# Searching among films with (110) faces for a crystal with a chosen density of states near the Fermi level

Calculations at the r2SCAN+rVV10 level in the unnamed code are used here to find, one by one, which of 10 films with (110) faces has a density of states near the Fermi level of 0.68 states/eV per atom, within 0.04 states/eV per atom.

Listed here is mean nearest-neighbour distance for the candidates, as found in earlier calculations.

| candidate | crystal structure | film | mean nearest-neighbour distance (Å) |
|---|---|---|---|
| ScAl2GaP4(110) | P4/mmm | 12.9 Å | 2.492 |
| BeNi(110) | CsCl type | 7.3 Å | 2.214 |
| MgSc(110) | CsCl type | 12.6 Å | 3.072 |
| NiSn(110) | Pnma | 9.6 Å | 2.497 |
| Cu(110) | fcc | 8.8 Å | 2.461 |
| Ta3WMo2(110) | P4/mmm | 4.5 Å | 2.659 |
| NiSi(110) | Pnma | 7.0 Å | 2.196 |
| HfTiSi2Ge2(110) | F222 | 8.6 Å | 2.533 |
| Nb8In(110) | I4/mmm | 6.9 Å | 2.785 |
| Hf2TiC3(110) | I4/mmm | 9.1 Å | 2.197 |

The choice of candidates draws on earlier results for films with (110) faces, in which those with a larger mean nearest-neighbour distance mostly show a higher density of states near the Fermi level.

Starting with Nb8In(110), the calculation gives 1.38 states/eV per atom. Since the result is above the target, Cu(110) is chosen next for its smaller mean nearest-neighbour distance of 2.461 Å. Its result is 0.27 states/eV per atom. Joining the last two results by a straight line gives a mean nearest-neighbour distance of about 2.581 Å. HfTiSi2Ge2(110), with 2.533 Å, is nearest among those left and yields 0.53 states/eV per atom. Too low. Next is Ta3WMo2(110), whose mean nearest-neighbour distance of 2.659 Å is larger, with a result of 1.13 states/eV per atom. With four runs completed, the search comes to an end without finding the wanted crystal. Both the results and the rule behind the search point to a mean nearest-neighbour distance between 2.533 Å and 2.659 Å. Among the candidates not yet computed, none has a value in that interval. The best result remains HfTiSi2Ge2(110)'s, with 0.53 states/eV per atom.